Looking through crystals of two elements for a given minimum direct gap

We look among 8 crystals of two elements for one with a minimum direct gap of 1.99 eV, within 0.08 eV. The minimum direct gap is calculated with HISS in the unnamed code, one candidate after another. These calculations start from structures relaxed with r2SCAN+D3(BJ), not with the method used for the properties themselves. Before the search begins, the mean atomic mass is known for all candidates. The values are listed below.

```
candidate,structure,mean atomic mass (u)
WSe2,P6_3/mmc,113.93
WSe2,P6_3mc,113.93
SiS,Cmc2_1,30.07
WSe2,R3m,113.93
NiO2,P6_3mc,30.23
HC2,P2_1/c,8.34
Sn2O3,C2/m,57.08
Bi2Te3,R-3m,160.15
```

To guide the choice, we rely on earlier results for crystals of two elements: in these, a higher mean atomic mass is mostly found together with a smaller minimum direct gap. Starting with NiO2, we obtain a minimum direct gap of 3.34 eV. We are above the target, so a crystal with a higher mean atomic mass comes next. For WSe2 (P6_3/mmc), with 113.93 u, the value is 2.00 eV. The result agrees with the target within the tolerance, so the search ends with this crystal.